Search among crystals that contain antimony for a wanted minimum direct gap

The task was to find which of 9 crystals that contain antimony had a minimum direct gap of 2.84 eV, within 0.10 eV. The minimum direct gap was calculated with LDA in Quantum ESPRESSO 7.5 for one candidate at a time. The crystal structures had been relaxed beforehand with PBE.

For all candidates, the mean atomic mass was available in advance, as listed in the following table.

\begin{tabular}{lr}
\hline
candidate & mean atomic mass (u) \\
\hline
AlSb (wurtzite) & 74 \\
Na2TaSbO6 (R-3) & 44 \\
AlGaSbP (R3m) & 62 \\
K2TaSbO6 (Fm-3m) & 48 \\
TaAg2SbO6 (R-3) & 61 \\
Al5SbAs3P (R3m) & 51 \\
InSbTeS2 (Imm2) & 86 \\
Ta3SbO10 (Amm2) & 59 \\
B6Sb (R-3m) & 27 \\
\hline
\end{tabular}

Previous results for crystals that contain antimony pointed to a smaller minimum direct gap in those with a higher mean atomic mass, and this served as the guide for the search.

1. The search began with K2TaSbO6. Its minimum direct gap was calculated as 2.22 eV.
2. That was too low, so a crystal with a lower mean atomic mass came next: Na2TaSbO6, whose mean atomic mass was 44 u. It gave 2.83 eV.

That result matched 2.84 eV within the tolerance, so the search stopped after two runs.